## Which of the crystals that contain lanthanum has the wanted formation energy

Which of these 16 crystals that contain lanthanum reaches a formation energy of −3.364 eV/atom within 0.100 eV/atom? Running them in turn with r2SCAN in VASP. Known from earlier runs: the volume per atom of each candidate. See the table.

| candidate | volume per atom (Å³) |
|---|---|
| CaLaScO4 (I4mm) | 14.76 |
| La3In (Cu3Au type) | 32.72 |
| LaBiTe2F2 (P3m1) | 27.49 |
| La3ZnAg2 (P-3m1) | 27.42 |
| La2MgInAg4 (P4/mmm) | 23.49 |
| LaZn2 (Imma) | 22.06 |
| LaYAl2O6 (P-3m1) | 12.60 |
| La3Al (Cu3Au type) | 31.03 |
| LaMg2 (Cmcm) | 28.31 |
| NaLaZr2O6 (P4/mmm) | 13.94 |
| La2Br3Cl3 (P-6) | 29.04 |
| La2ScAlS6 (P4/mmm) | 21.73 |
| La2C3 (I-43d) | 17.20 |
| LaCu2BiSe2O2 (P4mm) | 17.76 |
| LaMg2 (cubic Laves) | 28.23 |
| La2ScGaO6 (Fm-3m) | 12.47 |

Earlier results on crystals that contain lanthanum: volume per atom and formation energy mostly rise together. A larger volume per atom usually means a higher formation energy. This guides which candidate to try. Began with LaMg2 (Cmcm), which gives −0.036 eV/atom. Over target, so smaller volume per atom next. Candidate La2ScGaO6, volume per atom 12.47 Å³. Result: −3.347 eV/atom. This is the one. We stop here.